This study searches among 16 sheets that contain bismuth for one with an ionisation energy of 7.78 eV, to within 0.10 eV, calculating candidates one by one with r2SCAN+D4 in VASP 6.6.1. The geometries of the crystals come from an earlier relaxation with PBE+D3(BJ).

For each candidate, the band gap has been computed before. The following table lists these values.

\begin{tabular}{lrr}
\hline
candidate & form & band gap (eV) \\
\hline
Bi3SbTe6 & single layer & 1.21 \\
Bi2Sb4Te6Se3 & single layer & 0.97 \\
Bi2Se3 & 3 layers & 0.62 \\
BiSbTe3 & single layer & 1.09 \\
Bi2Sb4Te3Se6 & single layer & 1.04 \\
Bi2S3 & 2 layers & 1.00 \\
BiClO & 3 layers & 3.07 \\
Bi2Te2S & 3 layers & 0.61 \\
Bi2TeSe2 & 3 layers & 0.91 \\
Bi4Se5S & 2 layers & 0.75 \\
BiSb3Te4Se2 & single layer & 0.93 \\
BiSb3Te3Se3 & 2 layers & 0.15 \\
Bi4Te5Se & 2 layers & 0.72 \\
Bi4BrCl3O4 & single layer & 3.07 \\
Bi2Te3 & single layer & 1.37 \\
BiSb3Te6 & 2 layers & 0.58 \\
\hline
\end{tabular}

Among sheets that contain bismuth, a larger band gap has mostly gone together with a higher ionisation energy in earlier results, and the search uses this as a guide. The first calculation, for BiSbTe3, yields an ionisation energy of 5.26 eV. As the result falls short of the target, we turn to a crystal with a larger band gap, namely BiClO (3.07 eV), which yields 7.82 eV. This crystal meets the requirement, and the search is complete after two runs.